The density of AlAs (wurtzite) is to be brought to 3.574 g/cm³, within 0.009 g/cm³, by a suitable choice of biaxial strain in the (10-10) plane. The calculations use PBEsol in VASP 6.6.1. The choice is limited to 0, +1.2, +2.4 and +3.6 %, since these are the only settings at which runs can be made.

The search starts at 0 %, with a result of 3.692 g/cm³. It is known that stretching a crystal usually lowers its density. As the value obtained so far is too high, the search moves to +1.2 %, and the result there is 3.634 g/cm³. A linear estimate from the last two results places the target near +2.4 %, so the next run is at +2.4 %, the closest setting. It gives 3.576 g/cm³. The target, 3.574 g/cm³, is reached within the tolerance, so the search ends.